# Locating the biaxial strain in the (0001) plane at which Na3Sb (P6_3/mmc) reached the desired density

Calculations with PBEsol in the unnamed plane-wave code were made to find at which biaxial strain in the (0001) plane the density of Na3Sb (P6_3/mmc) would come to 2.67 g/cm³, with a tolerance of 0.01 g/cm³. Only the settings -1.5, -0.75, 0, +0.75 and +1.5 % were open to calculation.

Starting at +0.75 %, the calculation gave 2.71 g/cm³.

Because stretching a crystal usually lowers its density, and the value up to this point was too high, +1.5 % was taken as the next setting. It yielded 2.67 g/cm³. It fell within the tolerance, so the search stopped at this point.